We want the pressure at which KLaZrNbO6 (F-43m) has a volume per atom of 13.061 Å³, give or take 0.030 Å³. I used PBEsol in VASP 6.6.1 to find it. At the moment the only settings I can compute are 0, 2.5, 5 and 10 GPa.

Starting at 0 GPa, I got 13.407 Å³. The current value is too high. The relevant fact here is that pressure lowers the volume per atom. Following it, the next setting is 2.5 GPa. That run gives 13.231 Å³.

From the last two runs, a linear estimate gives about 4.9 GPa. The closest available choice is 5 GPa. The result there is 13.065 Å³. That is within the tolerance, so the search stops here.